Finding a match in maximum zone-centre phonon frequency without LO shift among crystals of the CsCl type

Among 16 crystals of the CsCl type, I looked for one with a maximum zone-centre phonon frequency without LO shift of 211.2 cm⁻¹, give or take 6.0 cm⁻¹. Each candidate was calculated separately with PBE in GPAW. From earlier calculations we already know the bulk modulus of every candidate:

```
candidate	bulk modulus (GPa)
AlPt	184
NiSi	174
CaCd	32
YCu	70
LaAg	51
TaNb	183
TiRu	215
ZnCu	115
ZnAu	118
YZn	61
MgRh	115
NbW	234
GaNi	157
AlNi	161
NbMo	215
RuSi	252
```

The earlier results for crystals of the CsCl type point to a trend: a higher bulk modulus mostly goes along with a higher maximum zone-centre phonon frequency without LO shift. That's what guides the choice here.

Starting with ZnCu, the calculated maximum zone-centre phonon frequency without LO shift is 192.8 cm⁻¹.

That's too low, so next is a crystal with a higher bulk modulus: GaNi, at 157 GPa. It gives 197.8 cm⁻¹.

The value falls short, so the search moves to a higher bulk modulus. NiSi, with 174 GPa, comes out at 215.4 cm⁻¹.

This crystal fits 211.2 cm⁻¹, which means the search is over after three runs.